## The pressure at which InP (zinc blende) reaches a given maximum zone-centre phonon frequency without LO shift

The runs below search for the pressure that gives InP (zinc blende) a maximum zone-centre phonon frequency without LO shift of 303.8 cm⁻¹, allowing 1.0 cm⁻¹ either way. They were done with PBEsol in VASP 6.6.1. Within this data set, results can only be looked up at 0, 1.5, 3 and 6 GPa.

The first run, at 6 GPa, gives 325.2 cm⁻¹. The first run used a setting at one end of the available range, and its value came out too high. Only settings on one side of it remain, so the next run uses 3 GPa. It gives 311.4 cm⁻¹.

A linear estimate from the last two runs gives about 1.3 GPa. The next run is therefore at 1.5 GPa, the nearest available setting, and the result is 303.7 cm⁻¹. This meets the target of 303.8 cm⁻¹ within the tolerance. The search took three runs in total.